We look for the pressure that brings the band gap of Mg2SiGeN4 (I-4) to 4.87 eV, within 0.01 eV, calculating each setting with G0W0@PBE in VASP 6.6.1. The geometries were taken from an earlier relaxation with PBEsol. The settings available for the runs are 0, 2.5, 5 and 10 GPa, and no others.

First setting: 0 GPa. Result: 4.83 eV. The value from the first run, made at the extreme setting, is too low. With only one direction left, we take 2.5 GPa next. The result is 4.85 eV. A straight line through the last two runs reaches the target at about 5.0 GPa. The nearest available setting is 5 GPa, which gives 4.87 eV. This meets the target of 4.87 eV within the tolerance. The search is complete.